### Finding the strain along [110] under uniaxial stress at which Ge3N4 (Fd-3m) reaches a target density

Here is how I found the strain along [110] under uniaxial stress at which Ge3N4 (Fd-3m) has a density of 6.54 g/cm³, to within 0.01 g/cm³. All runs were done with PET-OMAD-S in UPET. Bear in mind that the calculations can be set up at -1, 0, +1 and +2 % and at no other settings.

The first setting was +2 %, with a result of 6.46 g/cm³. The value so far was too low, and since stretching a crystal usually lowers its density, the next setting had to lie on the side that corrects this. I chose 0 %, which gave 6.54 g/cm³. Since this lies within the tolerance, the search was complete after two runs.